For AlN (zinc blende), the share of N replaced by P is to be found at which the lattice parameter a comes to 5.4573 Å, with a tolerance of 0.0500 Å. The runs are done with PBEsol in Quantum ESPRESSO. Runs can be performed at the following settings only: 0, 25, 50, 75 and 100 %.

At 50 %, a value of 4.9059 Å is found in the first run. Too low a value is found, but one run does not show the direction. A second run at 100 % gives 5.4675 Å. With this, the target of 5.4573 Å is met within the tolerance, and the search is ended. Interpolation between the runs places exactly 5.4573 Å at about 99.1 %.